Choosing the share of Te replaced by Se for a target mean nearest-neighbour distance in AlAgTe2 (I-42d)

We want to know at what share of Te replaced by Se the mean nearest-neighbour distance of AlAgTe2 (I-42d) comes to 2.656 Å, give or take 0.010 Å. To find out, we run PET-MAD-S 1.6+D3(BJ) in UPET. Runs can only be done at the following settings: 0, 50, 75 and 100 %.

At 50 %, our first calculation gives 2.522 Å. We are below the target and do not yet know which way to go, so we also run at 0 %. That gives 2.658 Å. This value is close enough to the target, and we stop after two runs. Between the runs, an interpolation puts exactly 2.656 Å at roughly 0.7 %.